## Lattice parameter c of Zn4SeS3 (Cm) as a function of share of Zn replaced by Cd

The share of Zn replaced by Cd is sought at which Zn4SeS3 (Cm) has a lattice parameter c of 6.813 Å, with a tolerance of 0.030 Å. Calculations with PET-OMAD-S in UPET 0.3.1 decide the question. Only the settings 0, 25, 50, 75 and 100 % can be computed.

The search begins at 100 %, where the value obtained is 7.220 Å. An extreme setting was used first and gave a value above the target. The search is thus confined to the settings on the opposite side, of which 75 % is taken next. It yields 7.092 Å. Assuming a straight line through the last two results, the target lies near 21 %. The run is made at the closest available setting, 25 %, and gives 6.796 Å. With this result the target of 6.813 Å is reached within the tolerance, and the search stops.